Determination of the thickness of a film with (10-10) faces at which MgAl (R-3m) attains a target mean nearest-neighbour distance

For MgAl (R-3m), the thickness of a film with (10-10) faces giving a mean nearest-neighbour distance of 2.82 Å, with a tolerance of 0.01 Å, was searched for. The calculations were carried out at the MEAM level using LAMMPS 22 Jul 2025. The accessible settings are restricted to 3.5, 7, 10.5 and 14 Å, and no runs are possible at any other value.

A first calculation was made at 14 Å, yielding 2.90 Å. A value above the target was obtained in the first run, which used a setting at one end of the range. The search is therefore continued on the one remaining side, with 10.5 Å. The result is 2.88 Å. The target was approached but not reached. The setting was therefore advanced to 7 Å, which gave 2.87 Å. The direction of the last step was correct, but a larger change was required. At 3.5 Å, 2.82 Å was obtained. This lies within the tolerance, and the search is ended.